### Finding the pressure that gives KScTi2O6 (Pmm2) a desired lattice parameter c

For KScTi2O6 (Pmm2), we searched for the pressure that brings the lattice parameter c to 4.73 Å, allowing a deviation of 0.01 Å, using PBEsol as implemented in VASP. Runs are available at 0, 5, 10 and 15 GPa and at no other settings.

A first run at 0 GPa returns 4.81 Å. The value so far is too high. Since pressure usually shortens the lattice parameters, the next run moved to 5 GPa, which gave 4.74 Å. That result lies within the tolerance, and no further runs were needed. The search took two runs in total.